I am searching 16 films that contain rubidium for an ionisation energy of 2.3 eV, within 0.2 eV, calculating one candidate at a time with PBE in VASP. Here is the band gap of each candidate, as known from earlier work:

```
candidate         crystal structure                     film  band gap (eV)
Cs2RbNaI4(11-20)                  –  11 Å, Na at the surface            3.4
RbAsF6(11-20)                   R-3                    3.9 Å            5.3
Rb2KF3(001)                       –   8 Å, Rb at the surface            4.7
CsRbH2(11-20)                  R-3m                   11.0 Å            2.0
Rb2SnO2(100)             P2_12_12_1                   11.8 Å            1.9
CsRbAu2Se2(010)                Amm2                   10.8 Å            1.5
RbKH2(11-20)                   R-3m                    8.3 Å            2.4
RbKIBr(110)                  P4/mmm                    7.1 Å            4.0
RbCuTe(100)                  P4/nmm                    4.7 Å            0.5
Rb3B3H8F4(001)                    –   10 Å, F at the surface            5.3
Rb2TiCl6(111)                 Fm-3m                   17.7 Å            2.2
Rb2PdC2(11-20)                P-3m1                    8.2 Å            0.7
Rb2SnBr6(111)                 Fm-3m                   12.7 Å            1.5
RbAlF4(100)                  P4/mbm                   10.4 Å            6.0
Rb2SnF6(10-10)                P-3m1                   16.1 Å            5.1
CsRbO(11-20)                      –   8 Å, Rb at the surface            0.4
```

I go by a trend among films that contain rubidium: a larger band gap usually comes with a higher ionisation energy.

Starting with Rb2TiCl6(111), I get an ionisation energy of 6.7 eV.

The result is above the target, so I picked CsRbO(11-20), with a smaller band gap of 0.4 eV. Result: 1.8 eV.

The result is below the target, so I picked Rb2PdC2(11-20), with a larger band gap of 0.7 eV. Result: 2.6 eV.

Above target. Next candidate: RbCuTe(100), band gap 0.5 eV, which is smaller. It gives 2.3 eV.

This is within tolerance, so the search ends here after four runs.